We require a crystal, from 16 crystals that contain bismuth, whose volume per atom is 22.21 Å³ (tolerance 1.00 Å³). Each candidate is calculated in turn with VASP at the PBE level. The following table gives the known mean atomic mass for every candidate.

```json
[
  {"candidate": "K2CuBiCl6", "structure": "Fm-3m", "mean atomic mass (u)": 56.34},
  {"candidate": "LaPb2BiO6", "structure": "P4/mmm", "mean atomic mass (u)": 85.83},
  {"candidate": "FeBiSb", "structure": "P2_1/c", "mean atomic mass (u)": 128.86},
  {"candidate": "Co7Ag2Sn2Bi", "structure": "P3m1", "mean atomic mass (u)": 89.56},
  {"candidate": "SrAuBi", "structure": "P6_3/mmc", "mean atomic mass (u)": 164.52},
  {"candidate": "Li2NbBiO6", "structure": "R-3", "mean atomic mass (u)": 41.18},
  {"candidate": "InTlBi2", "structure": "P4/mmm", "mean atomic mass (u)": 184.29},
  {"candidate": "Cs12BiSb3", "structure": "Pm-3m", "mean atomic mass (u)": 135.57},
  {"candidate": "Be3BiP", "structure": "Pmm2", "mean atomic mass (u)": 53.40},
  {"candidate": "BiSbTe2O2", "structure": "Cmmm", "mean atomic mass (u)": 102.99},
  {"candidate": "GaIn2Bi3", "structure": "P3m1", "mean atomic mass (u)": 154.38},
  {"candidate": "BiF3", "structure": "P6_3/mmc", "mean atomic mass (u)": 66.49},
  {"candidate": "CuBi2O6", "structure": "P4_2/mnm", "mean atomic mass (u)": 64.17},
  {"candidate": "CdBi2O6", "structure": "Pmn2_1", "mean atomic mass (u)": 69.60},
  {"candidate": "Hf6CoBi2", "structure": "P-62m", "mean atomic mass (u)": 171.98},
  {"candidate": "HgBi3", "structure": "I4/mmm", "mean atomic mass (u)": 206.88}
]
```

Past results for crystals that contain bismuth suggest that a higher mean atomic mass mostly means a larger volume per atom, and this is used to guide the search.

The first calculation, for BiF3, yields 13.38 Å³. This is below the target, so a crystal with a higher mean atomic mass was chosen next: FeBiSb, whose mean atomic mass is 128.86 u. It gives 22.33 Å³. This crystal meets the requirement, and no further candidates need checking.